To find the strain along [001] under uniaxial stress that brings the uniaxial stress of Ge2Se3S (C2) to 0.33 GPa, within a tolerance of 0.03 GPa, a sequence of PBE calculations was run with GPAW 26.7.0. Calculations are available only at -1.6, -0.8, +0.8 and +1.6 %, so the answer has to be drawn from these settings.

The opening run is made at −0.8 % and returns −0.16 GPa. The result so far was too low, and since more stretching needs more tensile stress, the next run used +1.6 %, which gave 0.33 GPa. As this result falls within the tolerance around the target of 0.33 GPa, the search stopped at this point.